## Searching among crystals that contain tin for a given longitudinal speed of sound

We are given 10 crystals that contain tin and wish to find one whose longitudinal speed of sound lies within 0.2 km/s of 6.8 km/s. The longitudinal speed of sound is computed for a single candidate at a time, with MACE-MPA-0 in MACE 0.3.16. For each candidate the mean nearest-neighbour distance has been calculated before, and the values are listed in the table.

```
candidate    structure  mean nearest-neighbour distance (Å)
Hf2SnPb3O9        P3m1                                2.136
GeSnPb3C3         Pmm2                                2.327
Ni3Sn       Cu3Au type                                2.632
CoAuSn2          P-3m1                                2.634
Ta4SnPbC4         P3m1                                2.172
SiGe2SnO8         Cmmm                                1.874
Si5Sn3             R3m                                2.460
Ba2Sn3            Immm                                3.276
CuAuSnBi          P2/m                                2.753
Si6SnPb          P-42m                                2.463
```

In earlier results for crystals that contain tin, those with a larger mean nearest-neighbour distance have mostly had a lower longitudinal speed of sound, so we choose candidates with this in mind.

For the first candidate, GeSnPb3C3, we obtain a longitudinal speed of sound of 3.8 km/s. That is too low, so we turn to a crystal with a smaller mean nearest-neighbour distance: SiGe2SnO8, whose mean nearest-neighbour distance is 1.874 Å. It gives 8.1 km/s. From a linear estimate, a mean nearest-neighbour distance of about 2.011 Å should hit the target. Of the remaining crystals, Hf2SnPb3O9 is closest at 2.136 Å, and its result is 4.8 km/s. Taking the results so far together with the rule that has guided the search, the crystal we are looking for should have a mean nearest-neighbour distance between 1.874 Å and 2.136 Å. None of the candidates not yet tried falls within that range, so the search ends here. The closest result was that of SiGe2SnO8, at 8.1 km/s.